### Choosing the pressure that gives MgAuSn (half-Heusler) its target volume per atom

Which pressure gives MgAuSn (half-Heusler) a volume per atom of 22.24 Å³, within 0.08 Å³? Runs with PET-MAD-S 1.6 in UPET settle this. Only 0, 1.5, 3, 4.5 and 6 GPa may be used as settings for the runs.

Run 1 at 4.5 GPa: 21.07 Å³. The value so far is too low. Since pressure lowers the volume per atom, the next setting to try is 3 GPa, which gives 21.43 Å³.

A linear estimate from the last two runs puts the target near -0.4 GPa. We take the closest setting, 0 GPa, and obtain 22.29 Å³. This falls within the tolerance, which ends the search.